# Log: screening crystals that contain germanium by band gap

Using HSE06 in VASP, I compute the band gap of one candidate after another among 13 crystals that contain germanium until one is at 5.113 eV to within 0.200 eV. Before these runs, the structures were relaxed with PBE.

Known beforehand for all candidates: the mean atomic mass, as follows.

```
candidate         mean atomic mass (u)
Ga2Ge2Te5 (Cm)                     103
Fe3GeS4O (P-6m2)                    43
Si5Ge6Sn (Pm)                       58
SiGeO4 (Pmma)                       27
SiGeO4 (I-4)                        27
Si5Ge3 (Cmm2)                       45
SiGe3O8 (Immm)                      31
Si9Ge5 (R3m)                        44
Si5GeN8 (I-4)                       23
SiGe2Sn3O12 (P2)                    40
Ge2Sb2Te5 (Cm)                     114
Mg2GeSe3 (P-3m1)                    60
Ru2SiGe (P2_1)                      76
```

Among crystals that contain germanium, a higher mean atomic mass has mostly gone with a smaller band gap in earlier results, so I let that guide the choice.

1. First run: Ru2SiGe, with a band gap of 0.623 eV.
2. The result is below the target, so I picked Si5GeN8, with a lower mean atomic mass of 23 u. Result: 5.112 eV.

Good enough: this crystal meets the target, and it took two runs.